To settle which biaxial strain in the (010) plane yields a mean nearest-neighbour distance of 2.509 Å for Al2CuIr (Cmme), within 0.002 Å, a series of PET-OMAD-S calculations was run in UPET 0.3.1. Because runs can only be performed at -1.2, 0, +1.2 and +2.4 %, the question comes down to choosing among these settings.

A first calculation at 0 % yields 2.537 Å. It is known that stretching a crystal usually moves its atoms apart. Since the value found so far is too high, the search shifts accordingly to -1.2 %, where the result is 2.510 Å. This is within the tolerance of the target value, so no further runs are needed.